**Determination of the pressure that yields a target volume per atom in VWN2 (Pmm2)**

This section determines the pressure at which the volume per atom of VWN2 (Pmm2) equals 9.160 Å³ to within 0.010 Å³, using PBEsol calculations in VASP. Runs can be performed at 0, 2.5, 5 and 10 GPa and at no other settings.

The search begins at 0 GPa, where the value is 9.275 Å³. The current value is too high. It is known that pressure lowers the volume per atom. The search therefore moves to 5 GPa, which yields 9.155 Å³.

This value meets the target of 9.160 Å³ within the tolerance, and no further run is needed. Interpolation between the runs places the setting for exactly 9.160 Å³ at about 4.79 GPa.